We want the pressure at which B6P (R-3m) has a shortest interatomic distance of 1.714 Å, to within 0.002 Å. The runs use PBEsol in the unnamed plane-wave code. The available settings are -2, -1, 0, 0.3, 1.5, 3, 5 and 7.5 GPa. There are no runs at any other setting.

The first calculation, at 0 GPa, yields 1.733 Å. Current value: too high. The physics says that pressure usually brings the atoms closer together, so the next setting is 5 GPa, and it yields 1.715 Å. Inside the tolerance. The search finishes after two runs.